The biaxial strain in the (0001) plane at which the mean nearest-neighbour distance of Zn2SeS (P3m1) reaches 2.375 Å, within 0.002 Å, is sought by calculations with PET-OMAD-S in UPET. The available settings are limited to -2.4, -1.2, 0, +1.2 and +2.4 %.

A value of 2.365 Å results from the initial run at +1.2 %. The value obtained so far is too low. Since stretching a crystal usually moves its atoms apart, +2.4 % was run next, and 2.374 Å was obtained. The result is close enough to 2.375 Å, so the search is ended. In total, two runs were made.